Calculations with PBE in VASP are used to determine the biaxial strain in the (0001) plane at which the volume per atom of SiSnC2 (P6_3mc) equals 13.23 Å³, within 0.04 Å³. Calculations can be carried out at the following settings only: -2.4, -1.6, -0.8 and 0 %.

The first run, at 0 %, gives 13.35 Å³. The next setting is fixed by the observation that stretching a crystal usually gives it more volume. As the present value is too high, the run is made at -0.8 %. It gives 13.17 Å³. The target of 13.23 Å³ cannot be met with the available settings. It falls between the results for the adjacent settings -0.8 % and 0 %, neither of which is close enough. The setting -0.8 % is the nearest, with 13.17 Å³. By straight-line interpolation, the target would be reached at about -0.53 %.